Finding the pressure at which LaCu2 (P6/mmm) reaches a target c-axis product of resistivity and mean free path

The task is to tune the pressure for LaCu2 (P6/mmm) until its c-axis product of resistivity and mean free path is 15.56 ×10⁻¹⁶ Ω m², give or take 0.09 ×10⁻¹⁶ Ω m². Each run is a PBEsol calculation in VASP 6.6.1. Only 0, 1.5, 3, 4.5 and 6 GPa can be used as settings.

We start at 3 GPa. The result is 15.24 ×10⁻¹⁶ Ω m². This is too low. One run does not show which way to go. So a second run is made at 0 GPa. It gives 15.89 ×10⁻¹⁶ Ω m². A straight line through the last two runs reaches the target at about 1.5 GPa. The nearest available setting is 1.5 GPa. It gives 15.53 ×10⁻¹⁶ Ω m². Close enough. The search stops after three runs.